Finding the pressure at which Al2GaSbAs2 (I-4m2) reaches a set lattice parameter c

This search looks for the pressure that gives Al2GaSbAs2 (I-4m2) a lattice parameter c of 17.0465 Å, within 0.0200 Å. All runs use r2SCAN+D3(BJ) in GPAW. Calculations can be done for 0, 2, 4 and 6 GPa and for no other settings.

At 0 GPa, the first calculation gives 17.4518 Å. Pressure usually shortens the lattice parameters. The value so far is too high. So 2 GPa is tried next. It gives 17.2970 Å.

The last two points on a straight line give about 5.2 GPa for the target. The run goes to 6 GPa, the nearest option, and gives 17.0349 Å. The target was 17.0465 Å. This result is within the tolerance. No further runs are needed.

The runs described so far are collected in the table below, first to last.

| pressure (GPa) | c (Å) |
|---|---|
| 0 | 17.4518 |
| 2 | 17.2970 |
| 6 | 17.0349 |